Which of 12 crystals that contain magnesium has an elastic constant C13 of 36.20 GPa, within 2.00 GPa? The elastic constant C13 is calculated with MACE-MPA-0 in MACE, one candidate at a time.

Known values of the formation energy, from earlier calculations, are listed for each candidate below.

```json
[
  {"candidate": "Mg2SeS", "structure": "R-3m", "formation energy (eV/atom)": -1.323},
  {"candidate": "MgZrB2O6", "structure": "R-3", "formation energy (eV/atom)": -2.946},
  {"candidate": "Mg2ZnAu3", "structure": "R-3m", "formation energy (eV/atom)": -0.357},
  {"candidate": "Mg3HgSeS3", "structure": "P3m1", "formation energy (eV/atom)": -1.057},
  {"candidate": "MgHfO3", "structure": "R3m", "formation energy (eV/atom)": -3.007},
  {"candidate": "MgZn2GeO4", "structure": "P3m1", "formation energy (eV/atom)": -1.674},
  {"candidate": "MgHg4S5", "structure": "I-4m2", "formation energy (eV/atom)": -0.387},
  {"candidate": "MgGeBiN", "structure": "P3m1", "formation energy (eV/atom)": -0.125},
  {"candidate": "MgMnSe2", "structure": "R3m", "formation energy (eV/atom)": -0.850},
  {"candidate": "Mg2TiSiO6", "structure": "R3", "formation energy (eV/atom)": -2.909},
  {"candidate": "MgZn5O6", "structure": "R3", "formation energy (eV/atom)": -1.773},
  {"candidate": "MgAu2", "structure": "I4/mmm", "formation energy (eV/atom)": -0.478}
]
```

Earlier results for crystals that contain magnesium show that those with a higher formation energy mostly have a lower elastic constant C13. This guides the choice of the next candidate. The first candidate is MgGeBiN. Its elastic constant C13 comes out as 19.99 GPa. The value lies below the target, so the next candidate needs a lower formation energy. MgMnSe2, with -0.850 eV/atom, gives 31.19 GPa. A linear estimate through the last two points gives a formation energy of about -1.174 eV/atom. The nearest candidate still untried is Mg3HgSeS3, at -1.057 eV/atom, and it gives 35.85 GPa. The result meets the target value 36.20 GPa. This crystal is the one sought, found after three runs.